Biaxial strain in the (0001) plane required for a target volume per atom in Sb2Te3 (R-3m)

For Sb2Te3 (R-3m), the biaxial strain in the (0001) plane giving a volume per atom of 30.0 Å³, within 0.1 Å³, was sought. The runs used PBE+D3(BJ) in Quantum ESPRESSO 7.5. Runs were available for -4.5, -3, -1.5 and 0 %, and only for these.

At -1.5 %, the starting point, the result was 31.0 Å³. The result up to this point was too high, and stretching a crystal usually gives it more volume. The search accordingly moved to -4.5 %, where the value was 30.0 Å³. That met the target: at -4.5 %, the result was 30.0 Å³, after two runs in all.